### Control of band gap in HfCd4SnO8 (P2/m) by biaxial strain in the (010) plane

At which biaxial strain in the (010) plane does the band gap of HfCd4SnO8 (P2/m) come to 2.73 eV, within 0.01 eV? This question is addressed by mBJ calculations performed with VASP. All structures had been optimised with PBE before the present calculations. The settings considered here are limited to -1, -0.5, 0, +0.5 and +1 %.

An initial run at 0 % yields 2.65 eV. The value is too low. Since one run alone does not show which way to proceed, a further run is made at +1 %, which yields 2.57 eV. A linear estimate from the two latest runs gives approximately -1.00 %. Running at the nearest available setting, -1 %, yields 2.73 eV. This value meets the target within the tolerance, and no further calculations are required.